Which of 12 crystals that contain fluorine has a Young's modulus of 74.62 GPa within 3.00 GPa? The Young's modulus is calculated with PBE+D3 in SIESTA, one candidate at a time. Earlier calculations give the following values of volume per atom for the candidates.

```
candidate                  volume per atom (Å³)
BaCaCl2F2 (R3m)                          23.497
BiAsF10 (P4/m)                           15.200
CsNaF2 (P4/mmm)                          22.362
CsKF2 (P4/mmm)                           24.167
RbMgF3 (cubic perovskite)                14.095
CsRbF2 (P4/mmm)                          25.484
Cs2GeF6 (Fm-3m)                          20.476
Rb2CaMgF6 (Fm-3m)                        15.982
MgZnPF (P-6m2)                           17.547
RbCaF3 (cubic perovskite)                18.268
Rb4ClF3 (Pm-3m)                          27.605
CsAgF2 (P4/mmm)                          21.896
```

Earlier results for crystals that contain fluorine show that those with a larger volume per atom mostly have a lower Young's modulus, which guides the choice.

We start with CsAgF2, whose Young's modulus comes out as 31.12 GPa. Since the result is too low, we turn to a smaller volume per atom and take Rb2CaMgF6 (15.982 Å³). It gives 85.94 GPa. Linearly, the last two results point to a volume per atom of about 17.203 Å³. Among the remaining candidates, MgZnPF (17.547 Å³) is closest. It gives 85.64 GPa. This is too high, so a crystal with a larger volume per atom follows: RbCaF3 (18.268 Å³), which gives 75.89 GPa. This result is within tolerance of the target, so this is the crystal sought.